### Finding the strain along [001] under uniaxial stress that gives LiI (rock salt) a chosen minimum direct gap

Target: a minimum direct gap of 4.59 eV for LiI (rock salt), within 0.01 eV. The setting to vary is the strain along [001] under uniaxial stress. All runs use revPBE in FLEUR. The crystal structures were relaxed beforehand with PBEsol. The search is limited to -2, -1, 0, +1 and +2 %. Runs cannot be made at any other setting.

At 0 %, the first calculation gives 4.64 eV. The value is too high. With only one run, the right direction is unclear. The second run, at +1 %, gives 4.59 eV. The target is met. The search ends here, after two runs.